**Which of the crystals of space group P3m1 reaches a target minimum direct gap**

We search 10 crystals of space group P3m1 for one with a minimum direct gap of 1.5 eV within 0.1 eV, calculating the minimum direct gap with G0W0@PBE in ABINIT for one candidate at a time. All crystal structures are relaxed beforehand with LDA. The following table gives the mean atomic mass of each candidate, available before the search.

| candidate | mean atomic mass (u) |
|---|---|
| Al2CS | 24.51 |
| LiBS2 | 20.47 |
| Ga2CS | 45.88 |
| GaInN2 | 53.14 |
| AlGaSbP | 62.36 |
| YInN2 | 57.94 |
| Mg2TeS | 52.07 |
| Al2GaP3 | 36.10 |
| Si3Ge | 39.22 |
| GaBSbP | 58.32 |

For crystals of space group P3m1, earlier results link a higher mean atomic mass to a smaller minimum direct gap in most cases, which directs the search.

The first candidate, AlGaSbP, gives 0.8 eV. To bring the value up, we select Mg2TeS, whose mean atomic mass of 52.07 u is lower, and obtain 2.9 eV. The last two results place the target at a mean atomic mass of about 58.93 u on a straight line. Nearest among the remaining crystals is GaBSbP (58.32 u), which gave 1.5 eV. This crystal therefore matches the target of 1.5 eV, and the search stops after three runs.